Identification of a crystal with a target substitution energy among lead-doped crystals that contain sulfur

Which of 11 lead-doped crystals that contain sulfur has a substitution energy of 6.843 eV, within 0.100 eV, was determined by calculating the substitution energy of the candidates one by one with r2SCAN+rVV10 in the unnamed code. Values of the distance to the site's neighbours are available from earlier calculations for all candidates and are collected in the following table.

```
candidate   crystal structure                                                              defect  mean distance to neighbours (Å)
GeSb4Te6S               P-3m1                                          Pb-doped, cell of 36 atoms                            3.183
AlAgS2                   P3m1                                          Pb-doped, cell of 36 atoms                            2.715
HgS               zinc blende                                          Pb-doped, cell of 32 atoms                            2.799
ZnS                    P6_3mc                                          Pb-doped, cell of 32 atoms                            2.714
Cu2ZnSnS4               I-42m                                          Pb-doped, cell of 32 atoms                            2.749
WS2                  P6_3/mmc                                          Pb-doped, cell of 24 atoms                            2.604
CuInS2                  P-4m2                                          Pb-doped, cell of 32 atoms                            2.704
Hf2SnSe3S3               P3m1                                          Pb-doped, cell of 36 atoms                            2.676
Ga2In2Se3S               P3m1  Pb-doped, +1% biaxial strain in the (0001) plane, cell of 32 atoms                            2.823
Ga3InS4                  P3m1                                          Pb-doped, cell of 32 atoms                            2.676
InCd2AgS4               I-42m                                          Pb-doped, cell of 40 atoms                            2.666
```

Among lead-doped crystals that contain sulfur, a larger distance to the site's neighbours has been found in earlier results to go mostly with a lower substitution energy, and the selection was guided accordingly. A value of 2.324 eV was obtained for the first candidate, Pb-doped ZnS. The value being below the target, the next candidate was Pb-doped WS2, which has a smaller distance to the site's neighbours (2.604 Å). It gave 6.889 eV. This crystal matches the target of 6.843 eV within the tolerance and was accordingly taken as the result of the search.